# Finding the strain along [010] under uniaxial stress that gives Ga4SbAs2P (Amm2) the wanted volume per atom

Using PBE in VASP, we look for the strain along [010] under uniaxial stress at which Ga4SbAs2P (Amm2) reaches a volume per atom of 24.800 Å³, allowing 0.030 Å³ either way. Runs can only be done at the following settings: -2, -1, 0, +1 and +2 %.

At 0 %, the first calculation gives 24.543 Å³.

So far the result is too low. The physics helps here: stretching a crystal usually gives it more volume. Following that, we go to +2 %, which gives 24.810 Å³.

With 24.810 Å³ at +2 %, we are within range of 24.800 Å³. The search needed two runs.

For reference, interpolation between the runs gives about +1.93 % for exactly 24.800 Å³.